We search 10 crystals of four elements for a formation energy of -1.577 eV/atom, within 0.060 eV/atom, calculating one candidate at a time with PBEsol in VASP 6.6.1.

From earlier calculations, each candidate has the following volume per atom:

```
candidate   structure  volume per atom (Å³)
GaFeP2O6          R3m                 12.64
Cd3Hg3Se5S       P3m1                 28.06
Ga6As3PN2          P1                 17.69
NiCu4AgSn2        R3m                 14.38
InAgSnO4       Pmc2_1                 12.99
Hf2Ti2CN3         R3m                 10.56
MgZn8CdO10       P3m1                 12.25
Ca2MgCuPd        Imm2                 22.07
Zn2GeSnAs4        I-4                 23.75
Ba2Li3LaO7       Pmmm                 13.55
```

For crystals of four elements, earlier results link a larger volume per atom to a higher formation energy in most cases. We let this steer the search.

1. First we calculate Cd3Hg3Se5S, which gives a formation energy of -0.376 eV/atom.
2. Too high. A smaller volume per atom should help, so we try Ga6As3PN2 (17.69 Å³) and get -0.321 eV/atom.
3. Against the rule of thumb, Ga6As3PN2 leaves us further from the target, which shows the limits of the volume per atom as a guide. We need a lower value, so we choose Hf2Ti2CN3, with a smaller volume per atom of 10.56 Å³. Its result is -1.712 eV/atom.
4. The last two results, on a straight line, place the target at a volume per atom near 11.25 Å³. MgZn8CdO10 lies closest with 12.25 Å³ and gives -1.549 eV/atom.

The result lies within the tolerance of the target, which makes this the crystal we seek.